### Adjusting biaxial strain in the (0001) plane to reach a target mean nearest-neighbour distance in BAs (P6_3/mmc)

The question is: what biaxial strain in the (0001) plane brings the mean nearest-neighbour distance of BAs (P6_3/mmc) to 1.9675 Å, to within 0.0020 Å? The calculations use rev-vdW-DF2 in VASP. For this question, the set of allowed settings is fixed: -1, -0.5, 0, +0.5 and +1 %.

Run 1 is at 0 % and gives 1.9566 Å. The next run uses +1 % and gives 1.9762 Å. This choice follows from two facts: the value so far is too low, and stretching a crystal usually moves its atoms apart.

A straight line through the last two runs reaches the target at about +0.56 %. The nearest available setting is +0.5 %, and it gives 1.9664 Å. The value is close enough to the target of 1.9675 Å, so no further run is needed.